**On the choice of pressure that gives FeC5O5 (C2/c) a desired volume per atom**

For FeC5O5 (C2/c), the aim is to find the pressure at which the volume per atom comes to 14.3 Å³ within 0.1 Å³. Calculations with PET-OMat-S+D3(BJ), carried out in UPET, settle the matter. Runs are possible at no settings other than 0, 0.5, 1 and 1.5 GPa, so the question can be answered only to within the spacing of this set.

A first calculation at 0 GPa yields 15.8 Å³. It is known that pressure lowers the volume per atom. With the current value too high, this fixes the side on which the search must continue, and the run with 1 GPa returned 14.3 Å³. With this value inside the tolerance, the search comes to an end.